Which biaxial strain in the (001) plane brings the mean nearest-neighbour distance of Si3Ge4Sn (Pmm2) to 2.3972 Å, give or take 0.0020 Å? The answer comes from r2SCAN calculations in VASP 6.6.1. No values are stored for settings other than -4.5, -3, -1.5 and 0 %.

At 0 %, the starting run gives 2.4259 Å. The value so far is too high. Since stretching a crystal usually moves its atoms apart, the next run uses -1.5 %, which gives 2.4110 Å. By a linear estimate from the last two runs, the target lies at about -2.9 %. Running at -3 %, the nearest available setting, gives 2.3962 Å. Since this lies within the tolerance of the target, no further runs are needed.